### Progress on a search of crystals that contain bismuth by elastic constant C12

The question is which of 12 crystals that contain bismuth has an elastic constant C12 of 61.10 GPa, within 4.00 GPa. We calculate the elastic constant C12 with MACE-MPA-0 in MACE, one candidate at a time.

We start from the volume per atom of each candidate, which earlier calculations provide:

```
candidate              volume per atom (Å³)
YNiBi (half-Heusler)                 22.915
AuBi4 (P4/nbm)                       29.968
Si2Bi2O7 (Fd-3m)                     11.171
Cd2BiAsTe6 (P31m)                    32.806
KLiNbBiO6 (R3)                       13.847
ScBi3O6 (P-3m1)                      16.681
Li4Fe4BiAs3 (P4mm)                   15.515
Ga2BiAs (P3m1)                       28.634
LuNiBi (half-Heusler)                21.884
NaBi2 (cubic Laves)                  34.115
KSn2BiO6 (P4/mmm)                    13.718
ScFe2BiO6 (R3)                       12.260
```

Within crystals that contain bismuth, earlier results link a larger volume per atom to a lower elastic constant C12 in most cases. This relation shapes the choice of candidates.

1. Our first calculation was for ScBi3O6. Its elastic constant C12 is 104.11 GPa.
2. Too high. We therefore moved to a larger volume per atom and took YNiBi, with 22.915 Å³. It yields 58.45 GPa.

This crystal meets the target within the tolerance, so no further candidates were needed after two runs.